**Tuning the share of Ta replaced by Hf to reach a chosen density in TaSi3C4 (P3m1)**

Here is the question. At which share of Ta replaced by Hf does the density of TaSi3C4 (P3m1) reach 5.44 g/cm³, within 0.01 g/cm³? We answer it with PET-OMat-S calculations in UPET. Nothing between the listed points is computed. The available settings are 0, 33.3, 66.7 and 100 %.

We start at 0 %. The result is 5.69 g/cm³.

With the extreme setting yielding an excessive value in the first run, the remaining candidates all lie on a single side. The subsequent calculation at 33.3 % returns 5.60 g/cm³.

The last two runs define a straight line. That line reaches the target around 92 %. So we go to 100 %, which gives 5.43 g/cm³.

This is close enough to 5.44 g/cm³. We are done, after three runs.

Here are all the runs from above, in the order they were made.

```
share replaced (%)  density (g/cm³)
0                              5.69
33.3                           5.60
100                            5.43
```